Our goal is a crystal with a density of states near the Fermi level of 0.440 states/eV per atom, within 0.030 states/eV per atom, chosen from 15 crystals that contain cobalt. The calculations use revPBE in SIESTA, and we run them for one candidate at a time. The crystal structures used here were relaxed beforehand with a different method, PBE. The following table gives the mean atomic mass of each candidate. These values are known before the search begins.

| candidate | structure | mean atomic mass (u) |
|---|---|---|
| Co2Ru4WMo | P-6m2 | 100.24 |
| CoPd2Pt | Cm | 116.71 |
| FeCoNi2 | F-43m | 58.04 |
| CaCo2P2 | I4/mmm | 43.98 |
| CoRh | WC type | 80.92 |
| Co5Pd | P-6m2 | 66.85 |
| CoNiRuSi6 | P3m1 | 43.02 |
| CoNi2Si6 | P-3m1 | 38.31 |
| FeCoPd2 | Cm | 81.90 |
| MnFe3Co2 | P4/mmm | 56.72 |
| CoNiSiGe | P2_1 | 54.59 |
| FeCo | Cmme | 57.39 |
| CoNiSi2 | P2_1 | 43.45 |
| YNbZnCo | Amm2 | 76.53 |
| FeCo | CsCl type | 57.39 |

Among crystals that contain cobalt, a higher mean atomic mass mostly goes together with a higher density of states near the Fermi level, as earlier results show. This gives us a useful hint for choosing the next candidate. First we take CoNiRuSi6, for which the density of states near the Fermi level is 0.374 states/eV per atom. Since the value is too low, a crystal with a higher mean atomic mass is chosen next. This is CaCo2P2, with 43.98 u, and it gives 0.530 states/eV per atom. Since the value exceeds the target, the next candidate should have a lower mean atomic mass. The calculation for CoNiSi2, whose mean atomic mass is 43.45 u, gives 0.422 states/eV per atom. This matches the target of 0.440 states/eV per atom, so this crystal is the one we were looking for. The search took three runs.